## Computational screening of crystals that contain gallium by band gap

Which of 13 crystals that contain gallium has a band gap of 0.43 eV, within 0.05 eV? We calculate band gap for one candidate at a time, at the LDA level with Quantum ESPRESSO 7.5. The structures used here come from relaxations with PBE+D3(BJ).

Each candidate's mean atomic mass, available beforehand, is tabulated below.

| candidate | structure | mean atomic mass (u) |
|---|---|---|
| GaAgTeSe | P-6m2 | 96.0 |
| Ga2TeSe2 | R-3m | 85.0 |
| Ga4Te2SeS | P3m1 | 80.6 |
| GaAuSeS | Cm | 94.4 |
| GaIn2Se2S | Cm | 81.6 |
| Ga3P3H2 | R3m | 38.0 |
| NaGaTeSe | R3m | 74.8 |
| GaTlTeSe | R3m | 120.2 |
| GaInSeS | Cm | 73.9 |
| GaS | P-6m2 | 50.9 |
| GaAlN2 | P-6m2 | 31.2 |
| GaCuTeSe | P-6m2 | 85.0 |
| Ga4Te2SeS | Pm | 80.6 |

Within crystals that contain gallium, previous results link a higher mean atomic mass mostly to a smaller band gap. The next candidate is chosen with this in mind. For GaS, the first candidate, the calculated band gap is 1.29 eV. Next is Ga2TeSe2, whose mean atomic mass of 85.0 u is higher. Its result is 0.00 eV. Next comes GaInSeS, whose mean atomic mass of 73.9 u is closest to the linear estimate of 73.6 u. Its result is 0.91 eV. Since the value is too high, GaIn2Se2S is tried next, having a higher mean atomic mass of 81.6 u. It yields 0.40 eV. This crystal is the one sought, and the search ends after four runs.